# Picking one of the crystals of four elements by its minimum direct gap

Among 8 crystals of four elements, which one comes to a minimum direct gap of 0.85 eV, within 0.10 eV? To find out, r2SCANh calculations are run in the unnamed plane-wave code, one crystal at a time. Structural relaxation was done first, with rVV10, and the calculations here were run on the resulting structures. For every candidate the mean atomic mass is known in advance. It is given in the table below.

| candidate | structure | mean atomic mass (u) |
|---|---|---|
| ScGe2SbTe5 | P3m1 | 105.6 |
| GeSb2Te2S2 | R3m | 90.8 |
| Ba2TaBiO6 | Pmm2 | 76.1 |
| GeSb2Te2Se2 | R3m | 104.2 |
| GeBi2Te2S2 | R3m | 115.7 |
| TaSn2BiO6 | Pmm2 | 72.3 |
| Sr2TaBiO6 | Pmm2 | 66.1 |
| TaPb2BiO6 | Pmm2 | 90.0 |

In previous results for crystals of four elements, the minimum direct gap is mostly smaller when the mean atomic mass is higher. That trend guides which candidate to try.

We start with GeSb2Te2Se2. Its minimum direct gap comes out as 0.60 eV. Since the value lies below the target, we take GeSb2Te2S2, whose mean atomic mass is lower at 90.8 u. Its result is 0.91 eV. The result is within the tolerance. This is the crystal we were searching for.